The question was which of 10 crystals that contain titanium had a maximum zone-centre phonon frequency without LO shift of 757 cm⁻¹, within 20 cm⁻¹. We calculated the maximum zone-centre phonon frequency without LO shift one candidate at a time, with PET-OMat-S+D3(BJ) in UPET.

What we knew going in was the mean atomic mass of each candidate, shown below.

| candidate | structure | mean atomic mass (u) |
|---|---|---|
| TiSn2S6 | C2/m | 53.07 |
| TiCoAs | half-Heusler | 60.57 |
| Ti2TaVO8 | Cm | 37.97 |
| SrLiTiH6 | F-43m | 16.50 |
| TiGeTe6 | C2/m | 110.76 |
| HfTiS4 | P-3m1 | 59.10 |
| SrTiO3 | cubic perovskite | 36.70 |
| Ba2ZrTiO6 | Fm-3m | 50.97 |
| HfTiS4 | P3m1 | 59.10 |
| TiSiO4 | Cmmm | 23.32 |

For crystals that contain titanium, earlier results suggested that when the mean atomic mass was higher, the maximum zone-centre phonon frequency without LO shift was mostly lower. That steered the choice. The first candidate was Ti2TaVO8, and its maximum zone-centre phonon frequency without LO shift came out as 874 cm⁻¹. It was too high, so we went for a crystal with a higher mean atomic mass. That was Ba2ZrTiO6, at 50.97 u, and it came out at 765 cm⁻¹. So this was the crystal we had been looking for.